## The biaxial strain in the (0001) plane needed for a target band gap in BN (P-6m2)

For BN (P-6m2) we search for the biaxial strain in the (0001) plane that gives a band gap of 4.09 eV within 0.02 eV. Each run is a GFN1-xTB calculation in tblite 0.8.0. Runs are possible only at -3, -1.5, 0, +1.5 and +3 %.

Our first setting is +1.5 %. It gives 3.85 eV. That is too low, and a single run does not tell us which way to go, so we make a second run at -1.5 %. It gives 4.09 eV. That is within the tolerance, so the search ends here.